## Strain along [010] under uniaxial stress and the density of Si3SnO8 (C2)

The question addressed here is at which strain along [010] under uniaxial stress the density of Si3SnO8 (C2) comes to 3.00 g/cm³ within 0.01 g/cm³. Calculations with rigid-ion Morse in LAMMPS 22 Jul 2025 provide the answer. Calculations are available only at the settings -1.5, 0, +1.5 and +3 %.

A first calculation at 0 % yields 3.10 g/cm³.

It is known that stretching a crystal usually lowers its density. As the result so far is too high, the search moves to +1.5 %, where the value is 3.05 g/cm³.

A straight line through the last two runs reaches the target at about +3.0 %. The nearest available setting is +3 %, which gives 3.00 g/cm³.

The result therefore matches the target of 3.00 g/cm³ within the tolerance, and no further runs are needed.

All runs described above appear in the table below, in the order of their execution.

| strain (%) | density (g/cm³) |
|---|---|
| 0 | 3.10 |
| 1.5 | 3.05 |
| 3 | 3.00 |